Using PBE+U in VASP, candidates from 14 crystals that contain rhenium are calculated one after the other until one has a volume per atom within 0.20 Å³ of 11.24 Å³. For guidance, the table gives the known mean atomic mass of every candidate.

```
candidate,mean atomic mass (u)
Mn2FeReO6 (P2_1/c),44.8
Eu2OsRe3 (P6_3/mmc),175.5
VReO3F2 (Cmcm),46.2
GdRe4Si2 (P4_2/mnm),136.9
LiCoRe2O8 (C2/c),47.2
Fe2ReO6 (P4_2/mnm),43.8
Ba2GdReO6 (Fm-3m),71.4
Ba4CoRe2O12 (R-3m),61.7
RbVReO6 (Ima2),46.5
Sr4VRe2O12 (R-3),50.8
Sr3FeRe2O9 (P6_3mc),55.7
Sr2MnReO6 (Fm-3m),51.2
EuReC4 (Pbam),64.4
Gd2ReC2 (Pnma),104.9
```

Within crystals that contain rhenium, earlier results mostly pair a higher mean atomic mass with a larger volume per atom. The selection follows this.

Starting with GdRe4Si2, the result is 16.30 Å³. Above target, so the next pick is Sr3FeRe2O9, whose mean atomic mass, 55.7 u, is lower. Result: 13.10 Å³. The result lies above the target, so the search moves to a lower mean atomic mass. Mn2FeReO6, at 44.8 u, gives 11.24 Å³. Found it. This crystal meets the tolerance after three runs.